I ask at which share of Se replaced by S the mean nearest-neighbour distance of GaSb3Te2Se4 (single layer) reaches 2.599 Å, within 0.008 Å, and answer it with PBEsol calculations in GPAW. Only the settings 0, 25, 50, 75 and 100 % are open to calculation.

Beginning with 25 %, I get 2.705 Å. This lies too high, but from one point I cannot tell which way the setting should move. A second run at 0 % gives 2.753 Å. From the last two runs, a straight line points to about 80 %. At 75 %, the nearest available setting, the result is 2.649 Å. That moved toward the target without reaching it. I continue in the same direction to 100 % and get 2.600 Å. The result falls inside the tolerance, and I stop the search at this point.